## Tuning the mean nearest-neighbour distance of FeNi (CsCl type) by pressure

The aim is to find the pressure at which the mean nearest-neighbour distance of FeNi (CsCl type) reaches 2.4508 Å, within 0.0020 Å. This is determined by a series of EAM calculations in LAMMPS. Calculations are available only at the following settings: 0, 2.5, 5 and 7.5 GPa.

Starting at 0 GPa, one obtains 2.4673 Å. The result up to this point is too high. Given that pressure usually brings the atoms closer together, the setting 2.5 GPa is examined next. It gives 2.4518 Å. This is within the tolerance around the target, and no further runs are needed. The search required two runs in total.